Which of the crystals that contain zinc has the wanted mean nearest-neighbour distance

The question is which of 8 crystals that contain zinc has a mean nearest-neighbour distance of 2.3392 Å, within 0.0200 Å. We calculate the mean nearest-neighbour distance one candidate at a time, with mBEEF in VASP 6.6.1. The table below lists the known mean atomic mass of each candidate.

| candidate | structure | mean atomic mass (u) |
|---|---|---|
| ZnTe | zinc blende | 96.5 |
| ZnGeO3 | R3c | 37.2 |
| ZnSiO3 | R3c | 28.3 |
| ZnSe | zinc blende | 72.2 |
| MgZnSi2Sb2As2 | C2 | 67.4 |
| MgZnSe2 | P-4m2 | 61.9 |
| CdZnS2 | P-4m2 | 60.5 |
| ZnSiAs2 | I-42d | 60.8 |

Among crystals that contain zinc, a higher mean atomic mass has mostly gone with a larger mean nearest-neighbour distance in earlier results. We use this to decide which candidate to try.

The search begins with MgZnSi2Sb2As2, whose mean nearest-neighbour distance turns out to be 2.4786 Å. The result exceeds the target. Next comes CdZnS2, with a lower mean atomic mass of 60.5 u, and it gives 2.4070 Å. Too high. The next candidate, ZnGeO3, has a lower mean atomic mass of 37.2 u and gives 1.8891 Å. Here the search comes to an end, and without a result. What the computations and the guiding rule tell us is that the mean atomic mass of the wanted crystal lies between 37.2 u and 60.5 u. None of the candidates still untried sits in that range. For reference, the closest we got was 2.4070 Å, for CdZnS2, across three runs in total.